## The electron affinity across films that contain sulfur and the search for a target value

The task is to find, among 9 films that contain sulfur, a crystal whose electron affinity is 3.374 eV, within 0.100 eV. Each candidate is calculated in turn with PBE as implemented in CP2K. Prior to these calculations, the structures were relaxed with PBEsol. The table below lists the band gap of the candidates, as obtained in earlier calculations.

| candidate | crystal structure | film | band gap (eV) |
|---|---|---|---|
| CuBS2(110) | I-42d | 3.5 Å | 2.141 |
| Zr2SO3(100) | – | 10 Å, S at the surface | 1.370 |
| PdPtS2(110) | Pmm2 | 12.1 Å | 0.213 |
| Hg2SeS(11-20) | P3m1 | 4.3 Å | 1.518 |
| Na3PTeS3(001) | – | 14 Å, Te at the surface | 1.668 |
| SnPbSeS(11-20) | P3m1 | 6.2 Å | 0.734 |
| KInS2(110) | I-42d | 5.1 Å | 2.775 |
| Zn2TeS(11-20) | P3m1 | 8.1 Å | 2.014 |
| SrMgS2(001) | – | 10 Å, Sr at the surface | 2.155 |

Earlier results for films that contain sulfur show a tendency for the electron affinity to be smaller when the band gap is larger. This is used to guide the selection. The search begins with Na3PTeS3(001). Its electron affinity is 3.860 eV. Since the result is too high, the next candidate should have a larger band gap. We choose Zn2TeS(11-20), with 2.014 eV, and obtain 3.424 eV. With this result, the crystal sought has been found, after two runs in total.